Locating the biaxial strain in the (10-10) plane at which SiPbC2 (P3m1) reached the desired density

Calculations with PET-OMat-S in UPET 0.3.1 were made to find at which biaxial strain in the (10-10) plane the density of SiPbC2 (P3m1) would come to 7.594 g/cm³, with a tolerance of 0.009 g/cm³. Calculations could be performed at -1.5, -1, -0.5 and 0 %, and at these settings alone.

The value obtained in the first run, at -1.5 %, was 7.657 g/cm³.

The current result was too high. As stretching a crystal usually lowers its density, the setting was moved to -1 %, where the value came out at 7.599 g/cm³.

With this value inside the tolerance, the search was complete after two runs.